**A search among crystals with the cubic Laves structure for a given shear modulus**

Among 10 crystals with the cubic Laves structure, one with a shear modulus of 44 GPa, within 2 GPa, is sought. Calculations with PBEsol in VASP are run one candidate at a time.

Earlier calculations report the formation energy for all candidates. The values are collected in the following table.

| candidate | formation energy (eV/atom) |
|---|---|
| YAl2 | -0.55 |
| Au2Pb | -0.06 |
| SrRh2 | -0.20 |
| LaIr2 | -0.70 |
| YNi2 | -0.44 |
| ScAl2 | -0.49 |
| LaAl2 | -0.51 |
| NaAg2 | -0.05 |
| ZrAl2 | -0.55 |
| ZrNb2 | 0.05 |

Among crystals with the cubic Laves structure, a higher formation energy mostly goes with a lower shear modulus. This follows from earlier results and guides the search. The search begins with ScAl2. Its shear modulus is 74 GPa. The value exceeds the target. Au2Pb, whose formation energy is higher at -0.06 eV/atom, is calculated next. It gives 23 GPa. A linear estimate from the last two results gives a formation energy of about -0.24 eV/atom. The closest remaining candidate is SrRh2, at -0.20 eV/atom. It gives 45 GPa. SrRh2 meets the target with 45 GPa. This took three runs.